Screening crystals of space group P4/mmm for a target degree of spin polarisation near the Fermi level

This workflow searches 10 crystals of space group P4/mmm for one whose degree of spin polarisation near the Fermi level equals 36.5 % to within 1.0 %, calculating candidates one after another with revPBE in FLEUR. These calculations start from structures relaxed in a preceding step with PBE. Already known for every candidate, the mean atomic mass is given in the following table.

<table>
<tr><th>candidate</th><th>mean atomic mass (u)</th></tr>
<tr><td>MnAlRu6</td><td>86.04</td></tr>
<tr><td>Mn3Zn2Al</td><td>53.76</td></tr>
<tr><td>Mn2PdIr</td><td>102.13</td></tr>
<tr><td>MnFePd6</td><td>93.66</td></tr>
<tr><td>Mn2PdPt</td><td>102.84</td></tr>
<tr><td>Mn3Zn2In</td><td>68.40</td></tr>
<tr><td>FeNiIr2</td><td>124.74</td></tr>
<tr><td>Ba2TaFeO6</td><td>60.74</td></tr>
<tr><td>Mn3Zn2Ga</td><td>60.88</td></tr>
<tr><td>TiCrCN</td><td>31.47</td></tr>
</table>

In earlier results for crystals of space group P4/mmm, crystals whose mean atomic mass is higher mostly have a degree of spin polarisation near the Fermi level that is lower, which serves as a guide for the selection.

1. The first candidate is FeNiIr2, whose degree of spin polarisation near the Fermi level comes out as 21.1 %.
2. This is too low, so the next candidate should have a lower mean atomic mass. The choice is Mn2PdIr, whose mean atomic mass is 102.13 u, and it gives 48.2 %.
3. Following a straight line through the previous two results, the target should lie at a mean atomic mass near 111.89 u. Of the crystals not yet calculated, Mn2PdPt (102.84 u) is closest, giving 36.1 %.

The result matches the target of 36.5 % within the tolerance, so the search stops with this crystal.